Selecting one of the crystals that contain germanium by its effective electron mass

Which of 12 crystals that contain germanium has an effective electron mass of 0.741 mₑ, within 0.030 mₑ? The effective electron mass is calculated for one candidate at a time with r2SCAN+rVV10 in VASP. The crystal structures had been relaxed with PBEsol before these calculations. The candidates and their minimum direct gap, as found in earlier calculations, are as follows.

| candidate | structure | minimum direct gap (eV) |
|---|---|---|
| HfGeO4 | I-4m2 | 3.90 |
| SiGe2SnO8 | C2/m | 2.54 |
| GeSn3O8 | Cmmm | 1.53 |
| CdGeP2 | I-42d | 1.28 |
| SiGeO4 | P2_12_12 | 4.09 |
| Mg2SiGeN4 | P2_1 | 4.17 |
| Cu2GeS3 | Cc | 0.41 |
| Ti3GeO8 | Immm | 1.87 |
| ZnAl2GeO6 | I4/m | 1.50 |
| ScTaGe2O6 | Pmm2 | 2.49 |
| HfGeO4 | P-4m2 | 1.66 |
| ZrHf2GeO8 | Amm2 | 3.19 |

Among crystals that contain germanium, a larger minimum direct gap has mostly gone with a larger effective electron mass in earlier results, and the search uses this as a guide.

1. Starting with Cu2GeS3, the effective electron mass comes out at 0.115 mₑ.
2. Too low, so ZrHf2GeO8 is tried next, with a larger minimum direct gap of 3.19 eV. Its result is 0.745 mₑ.

Since the value is within the tolerance, this crystal is the answer, and no further crystals need to be checked.